# Crystals that contain iron: locating a crystal by its density of states near the Fermi level

Among 8 crystals that contain iron, I searched for a density of states near the Fermi level of 0.789 states/eV per atom within 0.010 states/eV per atom, running PBEsol in Quantum ESPRESSO 7.5 for one candidate at a time. The structures had been relaxed with PBE beforehand.

Mean atomic mass is available for all candidates beforehand:

```
candidate,structure,mean atomic mass (u)
FeCoPd2,Cmmm,81.9
MnFeNiPt,Pmmm,91.1
FePt3,Cu3Au type,160.3
Fe2Co3Ag3,P4mm,76.5
FePd,R-3m,81.1
Fe2RuBiO6,R3,51.8
CaFeCoBi2,I-4m2,114.6
Fe2Ag3Pd3,P4mm,94.3
```

Earlier results for crystals that contain iron show that those with a higher mean atomic mass mostly have a higher density of states near the Fermi level. That guides the choice here.

The first run, for Fe2Ag3Pd3, gives 1.294 states/eV per atom.

The result is too high. Fe2RuBiO6, whose mean atomic mass is 51.8 u and so lower, gives 0.532 states/eV per atom.

Linear estimate from the last two points: mean atomic mass about 66.1 u. Nearest candidate left: Fe2Co3Ag3 at 76.5 u. Result: 0.789 states/eV per atom.

That is close enough to 0.789 states/eV per atom to be within the tolerance, so this crystal is the one sought.